For RuO2 (rutile), find the strain along [001] under uniaxial stress that gives a uniaxial stress of 2.449 GPa, within 0.400 GPa. Method WC, program SIESTA. Choice of setting is restricted to -1, -0.5, +0.5 and +1 %.

At -0.5 % the result is -2.114 GPa. Because more stretching needs more tensile stress and the current value is too low, +1 % is tried next. It gives 4.324 GPa. The last two points, joined by a straight line, give about +0.56 %. Closest available is +0.5 %, giving 2.246 GPa. That meets the target of 2.449 GPa within tolerance after three runs. Search complete.

The runs described above are listed below in the order they were made.

| strain (%) | uniaxial stress (GPa) |
|---|---|
| -0.5 | -2.114 |
| 1 | 4.324 |
| 0.5 | 2.246 |